The question addressed here is what strain along [100] under uniaxial stress gives ScPO4 (I4_1/amd) a minimum direct gap of 5.403 eV, allowing a deviation of 0.006 eV. It is answered by calculations with r2SCAN in VASP. The available settings are limited to 0, +0.8, +1.6 and +2.4 %.

The first run, at 0 %, gives 5.440 eV. The value from the first run, taken at an end of the range, was too high. Since the search cannot go further in that direction, it proceeds to +1.6 %, where the value is 5.363 eV. Fitting a straight line to the two most recent points suggests about +0.77 %. The closest setting that can be used is +0.8 %, where the result is 5.400 eV. This value meets the target within the tolerance, and the search is therefore complete.

The table below lists each run described above, in the sequence in which it was performed.

```
strain (%)  minimum direct gap (eV)
0                             5.440
1.6                           5.363
0.8                           5.400
```